### Band gap of SnS2 (Fd-3m) as a function of pressure

We seek the pressure at which SnS2 (Fd-3m) has a band gap of 1.47 eV, to within 0.01 eV. The band gap is calculated with r2SCAN using VASP 6.6.1. Consider only 0, 1, 2 and 3 GPa, since runs at any other setting are not possible here.

At 0 GPa, the calculation yields 1.54 eV. The first value is too high, and it was obtained at an end of the range. Only one direction is left. Setting 1 GPa gives 1.50 eV. From the last two runs, a linear estimate gives 1.8 GPa. The run at the nearest setting, 2 GPa, yields 1.47 eV. The tolerance is satisfied, and the search is complete.